The density of FeNi4Ru3 (R-3m) is to reach 10.27 g/cm³, within 0.02 g/cm³, by choice of the pressure. Runs use CHGNet 0.3.0 in the chgnet package. Runs are possible only at the following settings: 0, 2.5, 5 and 7.5 GPa.

First run at 0 GPa: 10.15 g/cm³. The value so far is too low. Since pressure raises the density, the next run uses 5 GPa, which gives 10.40 g/cm³. By a straight line through the last two runs, the target lies near 2.4 GPa. At 2.5 GPa, the nearest available setting, the result is 10.28 g/cm³. This is within the tolerance. The search is complete after three runs.